Setting the biaxial strain in the (110) plane to reach a chosen mean nearest-neighbour distance in Ba2SrCaTi4O12 (I4/mmm)

We want to find the biaxial strain in the (110) plane at which the mean nearest-neighbour distance of Ba2SrCaTi4O12 (I4/mmm) reaches 2.1166 Å, within 0.0020 Å. We answer this with calculations using r2SCAN+rVV10 in the unnamed code. Only the following settings are possible for the runs: -2, -1, 0, +1 and +2 %.

The first run is at 0 %. It gives 2.1097 Å. The value so far is too low. We know that stretching a crystal usually moves its atoms apart. So the next run used +2 %. It gave 2.1260 Å. A straight line through the last two runs reaches the target at about +0.8 %. The nearest setting we can use is +1 %. It gives 2.1180 Å. This is within the tolerance, and the search is finished.